**A crystal with a set volume per atom, sought among crystals that contain arsenic**

We look among 16 crystals that contain arsenic for one with a volume per atom of 17.38 Å³, within 0.80 Å³. The candidates are calculated one after the other with PBE, using VASP.

The table below gives the mean atomic mass of each candidate, which is known in advance.

```
candidate            mean atomic mass (u)
In4As2PN (R3m)                      81.76
MnAsO4 (Cmcm)                       32.31
ScAlAs2 (P3m1)                      55.45
Sc2CrAsP (Pnma)                     49.56
InSbAsN (P3m1)                      81.38
Ba4Mn2Cd3As6 (Cmcm)                 96.40
AlNi2As (Pmc2_1)                    54.82
Cs3Rb2Ca2As3 (Imm2)                 87.46
Ga3In2As5 (R3m)                     81.34
Ga5Sb2AsP2 (P1)                     72.90
PtAs2 (CdI2 type)                  114.97
Ga4In4Sb7As (Pm)                   104.09
Rb2Mn5As4 (Cmcm)                    67.76
Cr3SnAs7 (P-1)                      72.65
Al2Ga5As5P2 (R3m)                   59.94
LiBeAs (P6_3/mmc)                   30.29
```

For crystals that contain arsenic, previous results indicate that the volume per atom is mostly larger where the mean atomic mass is higher. The search makes use of this when choosing the next crystal.

1. First, PtAs2 is calculated, giving 19.00 Å³.
2. That is too high, so the next candidate is a crystal with a lower mean atomic mass: Ba4Mn2Cd3As6, whose mean atomic mass is 96.40 u. It gives 27.83 Å³.
3. The result for Ba4Mn2Cd3As6 moved away from the target, against the rule of thumb, so mean atomic mass is not all that counts. The search goes on. As the result lies above the target, the next choice is Al2Ga5As5P2, with a lower mean atomic mass of 59.94 u. It gives 22.84 Å³.
4. The result is above the target. We therefore move to a lower mean atomic mass and take Sc2CrAsP (49.56 u), which gives 17.65 Å³.

The result fits the target, so this is the crystal in question. In all, four runs were made.